Finding the biaxial strain in the (0001) plane that sets the net spin moment per atom of Mn2CoIrGe2 (P-6m2)

Which biaxial strain in the (0001) plane brings the net spin moment per atom of Mn2CoIrGe2 (P-6m2) to 1.01 μB? We accept results within 0.01 μB. Each run is done with VASP at the PBEsol level. Only the settings -2, -1, 0, +1 and +2 % are available for runs.

The first run, at 0 %, gives 0.99 μB.

The result lies below the target. A second run at +2 % should show the direction. It gives 1.05 μB.

Drawing a straight line through the last two results gives about +0.7 %. The next run is at +1 %, the nearest option. The result is 1.02 μB.

That is close enough to 1.01 μB. We stop after three runs.